Task: find the biaxial strain in the (0001) plane at which the density of Si6GePb2C7 (P3m1) reaches 5.675 g/cm³, within 0.020 g/cm³. We answer this with rev-vdW-DF2 calculations in Quantum ESPRESSO 7.5. You can run the calculation at -3.6, -2.4, -1.2 and 0 %, but at no other setting.

The search starts at −2.4 %, with a result of 5.806 g/cm³.

So far the result is too high. We use a known fact here: stretching a crystal usually lowers its density. This points to −1.2 %, which gives 5.672 g/cm³.

The result is within the tolerance. The search is done.

By interpolation between the runs, the value 5.675 g/cm³ lies at about −1.23 %.